For SnSiO4 (Cmmm), a band gap of 4.26 eV is wanted, with a tolerance of 0.05 eV. The biaxial strain in the (010) plane is changed from run to run, and the band gap is calculated each time with G0W0@LDA in ABINIT. The crystal structures used here had been relaxed beforehand with a different method, PBEsol. The choice of settings is limited, since a run can be set up only at -1.5, -0.75, 0, +0.75 and +1.5 %.

The search is started at −1.5 %, where 4.76 eV is obtained. The search was started at an extreme setting, and the result came out too high. Only one direction is left open. With 0 %, the next run yields 4.27 eV. The result is close enough to the target, 4.26 eV, and no further runs are needed. In total, two runs were made.